At which biaxial strain in the (100) plane does the density of Si4SnC5 (I-4m2) come to 4.483 g/cm³, within 0.020 g/cm³? We answer this with PBEsol calculations in VASP. At present, runs can be done only at -3, -1.5, 0, +1.5 and +3 %.

At 0 %, the first run gives 4.265 g/cm³.

It is known that stretching a crystal usually lowers its density. With the value too low, the next setting is -1.5 %, and it gives 4.371 g/cm³.

A straight line through the last two runs reaches the target at about -3.1 %. The nearest available setting, -3 %, gives 4.477 g/cm³.

That lies within tolerance of the target of 4.483 g/cm³. The search ends after three runs.